For Ru (hcp) we ask which pressure gives a change in volume per atom of -3.1 % within 0.2 %. The answer comes from a series of rSCAN calculations carried out in VASP 6.6.1. Only 4, 8, 12 and 16 GPa can be chosen as settings for a run.

At 4 GPa, the starting point, the result is -1.1 %. The first run used a setting at one end of the range, and its value came out too high. That leaves only settings on one side, so the next run uses 12 GPa, which gives -3.2 %. At 12 GPa we get -3.2 %, which meets the target of -3.1 %. The search took two runs.